### Setting the mean nearest-neighbour distance of BaSr2Ti3O9 (P-3m1) through the biaxial strain in the (0001) plane

The task is to find the biaxial strain in the (0001) plane at which BaSr2Ti3O9 (P-3m1) has a mean nearest-neighbour distance of 2.136 Å, within 0.001 Å. I use r2SCAN calculations in VASP for it. Keep in mind that the setup allows 0, +0.8, +1.6 and +2.4 % and nothing else.

Starting at 0 %, I get a value of 2.129 Å. The value so far is too low. Since stretching a crystal usually moves its atoms apart, I move to +1.6 %, which gives 2.142 Å. Going by a straight line through the last two points, the target lies at about +0.86 %. So I take +0.8 %, the nearest setting, which gives 2.136 Å. This lies within the tolerance, so I stop the search.

You can find every run from above in this table, kept in the order in which I made them.

| strain (%) | mean nearest-neighbour distance (Å) |
|---|---|
| 0 | 2.129 |
| 1.6 | 2.142 |
| 0.8 | 2.136 |